**The band gap of crystals with the cubic perovskite structure: a screening for a target value**

The question is which of 9 crystals with the cubic perovskite structure has a band gap of 8.576 eV, to within 0.200 eV. Candidates are calculated one after the other with HSE06@PBE in GPAW. The crystal structures were relaxed beforehand with PBEsol. The mean atomic mass is already known for every candidate. The table below lists it.

```
candidate,mean atomic mass (u)
CsCaF3,46.00
MgAgF3,37.83
SrSnO3,50.87
KZnF3,32.29
GeSnO3,47.87
NaZnF3,29.07
CaSnO3,41.36
MgSnO3,38.20
KCaF3,27.23
```

In crystals with the cubic perovskite structure, the band gap and the mean atomic mass have mostly varied in opposite directions in earlier results. The search relies on this tendency when choosing candidates. For the first candidate, CaSnO3, the band gap is 3.534 eV. Since the result is too low, a candidate with a lower mean atomic mass is chosen. KCaF3 has a mean atomic mass of 27.23 u and gives 8.506 eV. With this result the sought crystal is found. The search is complete.